At which biaxial strain in the (10-10) plane does the band gap of Ga3AlN4 (P3m1) reach 2.882 eV, within 0.030 eV? We answer this with r2SCAN calculations in VASP. Relaxation of the structures was done earlier with PBEsol, not with the method used here. Only the settings -2.4, -1.2, 0, +1.2 and +2.4 % can be used.

A first calculation at -2.4 % yields 2.940 eV. The starting setting was at the edge of the range, and its value is too high. So the search can only move one way. Next is -1.2 %, with a result of 2.877 eV. That is close enough to 2.882 eV. No further runs are needed. By interpolation, a value of exactly 2.882 eV corresponds to about -1.30 %.